## Finding the biaxial strain in the (001) plane that gives SiGeO4 (Cc) the wanted volume per atom

Let's find which biaxial strain in the (001) plane brings the volume per atom of SiGeO4 (Cc) to 15.980 Å³, within 0.050 Å³. The calculations use PBE in GPAW. Runs exist for -1.6, -0.8, 0, +0.8 and +1.6 %. Those are the only settings we can pick from.

At 0 %, the first calculation comes out at 16.107 Å³.
The current value is too high. It is known that stretching a crystal usually gives it more volume. Following that, the next setting is -0.8 %, with a result of 15.881 Å³.
Here we run out of settings. The target, 15.980 Å³, falls between the results for -0.8 % and 0 %, which sit next to each other in the list, yet both miss the tolerance. The nearest is -0.8 % with 15.881 Å³, and a linear estimate between them puts the target at roughly -0.45 %.